Finding the pressure that gives SnTe (rock salt) a target lattice parameter a

I wanted to find the pressure at which the lattice parameter a of SnTe (rock salt) reaches 6.07 Å, within 0.01 Å, using PBEsol calculations in Quantum ESPRESSO 7.5. In this setup, runs are possible only at 0, 1.5, 3 and 6 GPa.

The first run, at 0 GPa, gave 6.27 Å. At this point the result is too high. I know that pressure usually shortens the lattice parameters, so the next setting to try is 1.5 GPa. It gave 6.21 Å. From a straight line through the last two runs I expected the target near 5.0 GPa. The run at 6 GPa, the nearest setting, gave 6.07 Å. The result lies within the tolerance of the target, so no further runs are needed.